Which strain along [1-100] under uniaxial stress gives the wanted density for ZrHf4CN4 (R3m)

At which strain along [1-100] under uniaxial stress does the density of ZrHf4CN4 (R3m) equal 11.990 g/cm³, within 0.010 g/cm³? Calculations with PET-OMat-S in UPET 0.3.1 settle it. The search is limited to -1.2, 0, +1.2 and +2.4 %. Runs cannot be made at any other setting.

At 0 %, the first calculation gives 12.135 g/cm³.

The value so far is too high. It is known that stretching a crystal usually lowers its density. The next setting is therefore +2.4 %. It gives 11.997 g/cm³. This lies within the tolerance. The search took two runs.